The task is to find one of 13 crystals of space group Fd-3m whose mean nearest-neighbour distance is 2.7111 Å, within 0.0300 Å. The mean nearest-neighbour distance is obtained from calculations with PBE in the unnamed plane-wave code, made for a single candidate at a time.

Each candidate's mean atomic mass is known beforehand, as the following table shows.

| candidate | mean atomic mass (u) |
|---|---|
| NaTe2O6 | 42 |
| MnS2 | 40 |
| Rh | 103 |
| MnO2 | 29 |
| NaAu | 110 |
| Fe3Mo3N | 67 |
| MnTe2 | 103 |
| MnSe2 | 71 |
| TiNbN2 | 42 |
| Nd2Hf2O7 | 69 |
| MgMnSe2 | 59 |
| SnSe2 | 92 |
| Ge3N4 | 39 |

In earlier results for crystals of space group Fd-3m, the mean atomic mass and the mean nearest-neighbour distance have mostly risen together, so that a higher mean atomic mass points to a larger mean nearest-neighbour distance. This serves as a guide for the search.

The search starts with Ge3N4, and the result is 1.9454 Å.

Being too low, this points towards a higher mean atomic mass. The candidate MnTe2, with a mean atomic mass of 103 u, gives 2.6907 Å.

The value lies within the tolerance, so this is the crystal the search was meant to find.